For NbW5 (Cmmm), which pressure brings the lattice parameter b to 4.426 Å, within 0.003 Å? Each trial is a PBEsol calculation in the unnamed plane-wave code. The available settings are 0, 3, 6 and 12 GPa. There are no runs at any other setting.

The first run is at 0 GPa and gives 4.482 Å. We know that pressure usually shortens the lattice parameters. With the current value too high, that points to 3 GPa, and the run there gives 4.467 Å. On a straight line through the last two results, the target sits at about 11.2 GPa. At 12 GPa, the nearest setting, we get 4.425 Å. 4.425 Å at 12 GPa: on target. In total, three runs.